The search covers 14 crystals that contain indium and seeks a longitudinal speed of sound of 3.598 km/s, within 0.100 km/s, using PET-OMAD-S in UPET 0.3.1 for one candidate after another. Below, the table shows the mean atomic mass of each candidate, available beforehand.

| candidate | structure | mean atomic mass (u) |
|---|---|---|
| ScInNi2 | Heusler | 69.29 |
| Sc4InN5 | I4/m | 36.47 |
| In2HgTe4 | I-4 | 134.38 |
| In5As4P | R3m | 90.48 |
| SrIn2 | P6/mmm | 105.75 |
| AlIn2As3 | P3m1 | 80.23 |
| AlIn2As3 | I-4m2 | 80.23 |
| InAlSb2 | I-42d | 96.33 |
| Al3Ga3InSb7 | Cm | 89.80 |
| GaIn4As5 | Cm | 90.36 |
| YIn | CsCl type | 101.86 |
| Al2GaIn2SbAs4 | Cm | 77.48 |
| YIn4N5 | I4/m | 61.82 |
| AlIn3Sb4 | P-4m2 | 107.31 |

Among crystals that contain indium, a higher mean atomic mass mostly goes with a lower longitudinal speed of sound, according to earlier results. The search uses this to choose candidates.

The search starts with In5As4P, whose longitudinal speed of sound comes out at 4.067 km/s.

The value is too high, so InAlSb2, with a higher mean atomic mass of 96.33 u, comes next and gives 3.928 km/s.

Too high. A candidate with a higher mean atomic mass follows, namely YIn at 101.86 u, and yields 3.668 km/s.

This crystal is the one the search looks for, so the search stops here.